The ionisation energy of BN (wurtzite) depends on the thickness of a film with (11-20) faces. The aim is a value of 6.70 eV, within 0.03 eV. The runs use PBE in Quantum ESPRESSO. Calculations are available only at 3.8, 6.4, 8.9 and 11.5 Å.

The search starts at 3.8 Å. The result is 6.20 eV.

The first run used an extreme setting. Its value was too low. Only settings on one side remain. The next run uses 8.9 Å. It gives 6.63 eV.

The direction is right, the step too short. The next setting is 11.5 Å. It yields 6.70 eV.

This value is close enough to the target. The search is complete.

The table below lists all runs described above, in the order in which they were made.

| thickness (Å) | ionisation energy (eV) |
|---|---|
| 3.8 | 6.20 |
| 8.9 | 6.63 |
| 11.5 | 6.70 |